**Mean nearest-neighbour distance of LaBi (rock salt) as a function of share of Bi replaced by Sb**

PBE calculations in the unnamed plane-wave code locate the share of Bi replaced by Sb that gives LaBi (rock salt) a mean nearest-neighbour distance of 3.299 Å, within 0.003 Å. The setup permits calculations at 0, 25, 50, 75 and 100 % and at no other settings.

The first run, at 75 %, gives 3.287 Å. The value falls short of the target. A single run gives no direction, so we try 100 % next and get 3.273 Å. A linear estimate from the last two results points to roughly 54 %, so the next run goes to 50 %, the closest available setting, and returns 3.301 Å. This lies within the tolerance around the target of 3.299 Å, so the search stops after three runs.